### Tuning the minimum direct gap of ZrO2 (P4_2/nmc) by strain along [001] under uniaxial stress

The aim of this search is to find the strain along [001] under uniaxial stress at which the minimum direct gap of ZrO2 (P4_2/nmc) reaches 4.739 eV, within 0.020 eV. Each setting is checked by a calculation with r2SCAN in Quantum ESPRESSO. The geometries entering the workflow had already been relaxed using PBEsol, not the method of the property calculations. The available settings are -1, 0, +1 and +2 %, and runs at any other setting are not possible.

At 0 %, the starting point, the result is 4.787 eV. This is too high, and a single run does not show which way the setting should move, so a second run follows at +2 %. It gives 4.824 eV. The value moved away from the target, so the next run is made on the other side, at -1 %, giving 4.684 eV. No available setting meets the tolerance. The target of 4.739 eV lies between the results of the neighbouring settings -1 % and 0 %, but both miss it by too much. Of the two, 0 % comes closest with 4.787 eV, and linear interpolation places the target at roughly -0.5 %.

All of these runs are collected in the following table, in the sequence in which they were carried out.

| strain (%) | minimum direct gap (eV) |
|---|---|
| 0 | 4.787 |
| 2 | 4.824 |
| -1 | 4.684 |